### Which of the crystals of space group I4/m that contain oxygen has the wanted band gap?

Which crystal has a band gap of 2.89 eV, within 0.10 eV? There are 12 crystals of space group I4/m that contain oxygen to choose from. We calculate the band gap for one at a time, with LDA in the unnamed code. Start with what is known. Earlier calculations give the following formation energies for the candidates.

| candidate | formation energy (eV/atom) |
|---|---|
| TaPb2BiO6 | −1.96 |
| ZnGa2SiO6 | −1.87 |
| Sc2ZnSiO6 | −2.97 |
| TiMoPb2O6 | −2.24 |
| ZnIn2SiO6 | −1.98 |
| Sr2ZrTiO6 | −3.59 |
| Sr2HfSnO6 | −3.16 |
| Sr2HfPbO6 | −2.86 |
| ZnAl2SiO6 | −2.28 |
| In2CdSiO6 | −1.80 |
| Ca2ZrTiO6 | −3.55 |
| Sr2HfTiO6 | −3.62 |

What do earlier results tell us? For crystals of space group I4/m that contain oxygen, the band gap is mostly smaller when the formation energy is higher. We pick candidates with this in mind.

The search begins with ZnIn2SiO6, which gives 0.85 eV.

The value falls short of the target. Next is Sc2ZnSiO6, with a lower formation energy, namely −2.97 eV/atom. The calculation gives 2.00 eV.

Too low. We move to a lower formation energy and choose Ca2ZrTiO6 (−3.55 eV/atom). This gives 2.90 eV.

This is the crystal sought. We found it after three runs.